The aim was to find the biaxial strain in the (001) plane at which the volume per atom of La3Pt3Bi4 (I-43d) reached 27.25 Å³, within 0.04 Å³. Calculations with r2SCAN in VASP 6.6.1 were used to answer this. Runs were possible only at the following settings: -1, 0, +1 and +2 %.

At 0 %, the first run gave 26.76 Å³. The run left the value too low. As stretching a crystal usually gives it more volume, the setting was moved to +1 %, and the result was 26.99 Å³.

The last two runs, joined by a straight line, pointed to about +2.1 %. At +2 %, the closest available setting, the result was 27.25 Å³. The result lay close enough to the target of 27.25 Å³, so the search stopped here.

The complete set of runs, in the order they were submitted, is given in the table that follows.

| strain (%) | volume per atom (Å³) |
|---|---|
| 0 | 26.76 |
| 1 | 26.99 |
| 2 | 27.25 |